Among 11 crystals of space group P-4m2, one with an elastic constant C33 of 92 GPa is sought. The tolerance is 8 GPa. Candidates are calculated one after another with PBE in VASP 6.6.1. The table shows the volume per atom for each candidate. These values were obtained in earlier calculations.

\begin{tabular}{lr}
\hline
candidate & volume per atom (Å³) \\
\hline
ZrHfO4 & 11.4 \\
HfSiC2 & 13.2 \\
HgZnTe2 & 33.0 \\
Ge2SnPb & 31.7 \\
YInN2 & 17.2 \\
Ga2AsP & 22.2 \\
AlInAs2 & 26.3 \\
In2AsN & 22.1 \\
In2AsP & 28.0 \\
Al2AsP & 22.1 \\
RbScZnN2 & 19.5 \\
\hline
\end{tabular}

For crystals of space group P-4m2, earlier results link volume per atom and elastic constant C33. A higher value of one mostly comes with a lower value of the other. The choice of candidates follows this.

The first candidate is Al2AsP. Its elastic constant C33 comes out as 114 GPa. The result is too high. So the search turns to a larger volume per atom. The choice is Ga2AsP, at 22.2 Å³. Its result is 112 GPa. This result is too high. A crystal with a larger volume per atom is therefore next. This is AlInAs2, with a volume per atom of 26.3 Å³. It gives 85 GPa. This is within the tolerance. This crystal is the one sought.